Let's search 10 crystals that contain aluminium for one whose mean nearest-neighbour distance comes to 2.038 Å, within 0.020 Å, calculating one candidate at a time with PBEsol in Quantum ESPRESSO. For every candidate, we already know the mean atomic mass, listed here:

\begin{tabular}{lrr}
\hline
candidate & structure & mean atomic mass (u) \\
\hline
CsAlSiO4 & P1 & 36 \\
AlGaIn2Sb3As & Cm & 96 \\
YAlN2 & I4\_1/amd & 36 \\
ScAlGaN3 & I4mm & 31 \\
ScAl2P3 & P-6m2 & 32 \\
Al3SbAsP & Imm2 & 51 \\
Al4AsN3 & R3m & 28 \\
YAl2N3 & P-3m1 & 31 \\
AlPN2 & P-4m2 & 21 \\
Al4SbAs2P & I-4 & 51 \\
\hline
\end{tabular}

Because earlier results for crystals that contain aluminium show a higher mean atomic mass mostly paired with a larger mean nearest-neighbour distance, the mean atomic mass guides which candidate to try.

1. Our first calculation is for Al4AsN3, which comes to 1.961 Å.
2. This undershoots. The search turns to ScAl2P3, whose mean atomic mass is higher at 32 u. The result is 2.525 Å.
3. The result exceeds the target, and the search turns to a lower mean atomic mass. The choice is ScAlGaN3, at 31 u, which yields 2.030 Å.

So the search is over, since this crystal is the one being looked for.